**A search among crystals of space group Pm-3m for a prescribed transverse speed of sound**

Calculations with PBEsol in Quantum ESPRESSO are used to identify which of 9 crystals of space group Pm-3m has a transverse speed of sound of 2.90 km/s, within 0.10 km/s. The candidates are treated one at a time.

Prior to the search, the mean atomic mass of each candidate is known. These values are given below.

<table>
<tr><th>candidate</th><th>mean atomic mass (u)</th></tr>
<tr><td>ZnNi3C</td><td>51</td></tr>
<tr><td>YTi3N4</td><td>36</td></tr>
<tr><td>Rb4BrF3</td><td>60</td></tr>
<tr><td>Ti3TaC4</td><td>47</td></tr>
<tr><td>Li4IBr3</td><td>49</td></tr>
<tr><td>Rb3KH4</td><td>37</td></tr>
<tr><td>Cs3NaCl4</td><td>70</td></tr>
<tr><td>Ti3NbC4</td><td>36</td></tr>
<tr><td>TiNb3H8</td><td>28</td></tr>
</table>

In earlier results for crystals of space group Pm-3m, the mean atomic mass and the transverse speed of sound mostly move in opposite directions: a higher mean atomic mass goes with a lower transverse speed of sound. This is used to select candidates.

The first crystal calculated is Ti3NbC4, with the result 5.93 km/s. With the value too high, ZnNi3C is chosen next for its higher mean atomic mass of 51 u. Its result is 2.88 km/s. The result matches the target of 2.90 km/s, so this is the crystal that was looked for.